Which of 12 films with (10-10) faces has a surface energy of 2.06 J/m², within 0.06 J/m²? To find out, we run MACE-MPA-0+D3(BJ) calculations in MACE, one candidate per run. Earlier calculations have the mean nearest-neighbour distance for all the candidates, listed below.

| candidate | crystal structure | film | mean nearest-neighbour distance (Å) |
|---|---|---|---|
| InN(10-10) | wurtzite | 6.1 Å | 2.11 |
| Mg5ZnO6(10-10) | P31m | 5.0 Å | 1.94 |
| InCuO2(10-10) | R-3m | 5.7 Å | 1.89 |
| Al3GaIn2N6(10-10) | P31m | 9.9 Å | 1.91 |
| Cs2ScCoBr6(10-10) | P-3m1 | 6.6 Å | 2.85 |
| Na3Sb(10-10) | P6_3/mmc | 9.2 Å | 2.95 |
| MgZnCdTe3(10-10) | P6_3mc | 11.6 Å | 2.71 |
| Sn3N4(10-10) | P6_3/m | 7.6 Å | 2.03 |
| AlInO3(10-10) | P6_3/mmc | 5.6 Å | 1.90 |
| YAuO2(10-10) | P6_3/mmc | 12.2 Å | 2.08 |
| BaNaP(10-10) | P-62m | 6.8 Å | 2.97 |
| SiO2(10-10) | P3_121 | 5.7 Å | 1.59 |

Because earlier results for films with (10-10) faces show a larger mean nearest-neighbour distance mostly paired with a lower surface energy, the mean nearest-neighbour distance guides which candidate to try.

The first candidate is Na3Sb(10-10), and it gives 0.81 J/m². The result lies below the target. The next candidate therefore has a smaller mean nearest-neighbour distance, namely InCuO2(10-10) at 1.89 Å, and gives 1.40 J/m². Below the target. Next is SiO2(10-10), whose mean nearest-neighbour distance is smaller at 1.59 Å, giving 2.02 J/m². Here we have it: this crystal is the one we wanted.